At what biaxial strain in the (0001) plane is the in-plane stress of ZrHfN2 (P-6m2) −4.338 GPa, to within 0.900 GPa? We find out with PET-OMat-S calculations in UPET. Runs are possible only at -1.6, -0.8, +0.8 and +1.6 %.

At +1.6 %, the first result is 8.268 GPa.

With the value too high, the search turns to −0.8 %, because more stretching needs more tensile stress. The run gives −4.395 GPa.

This meets the target of −4.338 GPa within the tolerance, and the search stops.

By interpolation between the runs, exactly −4.338 GPa would lie near −0.789 %.